Pressure as a control on the lattice parameter c of AlGa2N3 (P3m1)

Our target is a lattice parameter c of 15.2077 Å for AlGa2N3 (P3m1), within 0.0100 Å. We vary the pressure and calculate each setting with PBEsol in VASP. Runs are available at 0, 3, 6, 9 and 12 GPa and at no other setting, so the answer must be one of these.

At 0 GPa, our first run yields 15.3667 Å.

So far the result is too high. We know that pressure usually shortens the lattice parameters. This points us to 6 GPa, and the run there gives 15.2142 Å.

We are now within the tolerance, so no further run is needed. The search takes two runs in total.